This section describes a search for the volume per atom that brings the pressure of Mo (Pm-3m) to 9 GPa, with a tolerance of 2 GPa. All runs use LDA in the unnamed code. Runs are restricted to the settings 15.397, 16.066, 16.674, 16.735, 17.405, 18.074 and 18.744 Å³.

The initial setting is 17.405 Å³, for which the calculation gives -9 GPa. The next setting is 16.735 Å³, since the value so far is too low and a smaller volume means a higher pressure. The run with 16.735 Å³ returns -1 GPa. From a linear estimate based on the last two results, the target is expected near 15.897 Å³. The closest setting that can be used is 16.066 Å³, where 8 GPa is obtained. With this result inside the tolerance, the search is complete after three runs.

The table below lists each run described above, in the order of execution.

| volume per atom (Å³) | pressure (GPa) |
|---|---|
| 17.405 | -9 |
| 16.735 | -1 |
| 16.066 | 8 |